The 9 candidates are crystals of three elements, and the aim is a bulk modulus of 86.8 GPa within 4.0 GPa. Calculations use r2SCAN in VASP 6.6.1, one candidate per run.

Earlier calculations give the following values of volume per atom for the candidates.

```
candidate                   volume per atom (Å³)
Pd3PtS4 (Fmmm)                             18.80
NbWC2 (P4/mmm)                             10.87
CsSnCl3 (cubic perovskite)                 34.61
KTlCl2 (P-3m1)                             32.13
Rb2PtI6 (Fm-3m)                            40.89
K2ICl (P4/mmm)                             38.71
BaPbO2 (P4/mmm)                            19.56
In4As3P (Amm2)                             27.78
CrAgS2 (R3m)                               18.29
```

Earlier results for crystals of three elements show that those with a larger volume per atom mostly have a lower bulk modulus. This was used to guide the choice.

A first calculation, for K2ICl, gives 14.6 GPa. To bring the result up, KTlCl2 is calculated next, with a smaller volume per atom of 32.13 Å³. It gives 20.6 GPa. The result is too low, so a crystal with a smaller volume per atom is taken next: In4As3P, with 27.78 Å³. It gives 60.4 GPa. Since the last value falls short of the target, a candidate with a smaller volume per atom is chosen. BaPbO2 (19.56 Å³) gives 87.6 GPa. This crystal is the one sought, and the search ends.